The goal is a Fermi velocity of 8.68 ×10⁵ m/s for ZrNbN2 (P4/mmm), within 0.01 ×10⁵ m/s. We change the biaxial strain in the (001) plane and calculate the Fermi velocity with r2SCAN+rVV10, using VASP 6.6.1. Before these calculations, the structures were relaxed with a different method, PBEsol. Pick the setting from this list: -0.5, 0, +0.5 and +1 %. Other values cannot be run.

First we calculate at 0 %. This gives 8.61 ×10⁵ m/s. Too low. With only one run, the direction is unknown. So we try -0.5 % next and get 8.68 ×10⁵ m/s. This is within the tolerance, so the search ends.